This search looks for a mean nearest-neighbour distance of 3.0153 Å, within 0.0200 Å, among 13 crystals that contain cadmium. Each candidate is calculated in turn, using PET-MAD-S 1.6 in UPET. For all candidates, the mean atomic mass is known in advance:

| candidate | mean atomic mass (u) |
|---|---|
| Cd2SeS (P4/mmm) | 84.0 |
| MgZnCd2TeS3 (Pm) | 67.3 |
| Y3AlCdS7 (P6_3) | 52.5 |
| Cd7Si (P4/mmm) | 101.9 |
| AlCd (R-3m) | 69.7 |
| Zn3CdTe2Se2 (Fmm2) | 90.2 |
| CdCu2GeS4 (P1) | 55.0 |
| CdPbTeS (P3m1) | 119.8 |
| Cd2HgTeS2 (P3m1) | 102.9 |
| Zn2Cd3HgTe6 (P1) | 119.5 |
| Sr2CdPt (R3m) | 120.7 |
| Zn3CdTe2Se2 (P3m1) | 90.2 |
| K2Cd2SbP (P3m1) | 76.0 |

For crystals that contain cadmium, earlier results link the two properties. Those with a higher mean atomic mass mostly have a larger mean nearest-neighbour distance. The next candidate is chosen on this basis.

First we calculate CdPbTeS. The mean nearest-neighbour distance is 2.7752 Å. Below the target, so we move to a higher mean atomic mass. Sr2CdPt has 120.7 u and gives 3.0014 Å. This crystal is the match. The search took two runs.